The task is to identify which of 10 crystals of space group Pmmm that contain platinum has a net spin moment per atom of 0.4 μB, within 0.1 μB. The net spin moment per atom is calculated with PBE in VASP, one candidate at a time. Structural relaxation was carried out beforehand with a different method, PBEsol.

Values of the density of states near the Fermi level from earlier calculations are listed below for all candidates.

| candidate | DOS within 0.2 eV of the Fermi level (states/eV per atom) |
|---|---|
| CoNiPt2 | 1.16 |
| MnFe3Ni2Pt2 | 1.00 |
| Fe2PdPt | 0.64 |
| MnFeNiPt | 1.13 |
| Co2Ni3Pt3 | 1.35 |
| FeCo2Pt | 0.97 |
| Ni3Pd2Pt3 | 1.59 |
| Mn2Ni3Pt3 | 0.93 |
| Mn2Ni5Pt | 1.03 |
| FeCoNiPt | 0.67 |

The choice of candidates is guided by earlier results for crystals of space group Pmmm that contain platinum, in which a higher density of states near the Fermi level mostly accompanies a smaller net spin moment per atom.

The first candidate is Fe2PdPt, with a calculated net spin moment per atom of 1.6 μB. This is too high, so a crystal with a higher density of states near the Fermi level is taken next. The choice is Ni3Pd2Pt3, with a density of states near the Fermi level of 1.59 states/eV per atom, and it gives 0.4 μB. It is thus the crystal that was sought, and the search ends here.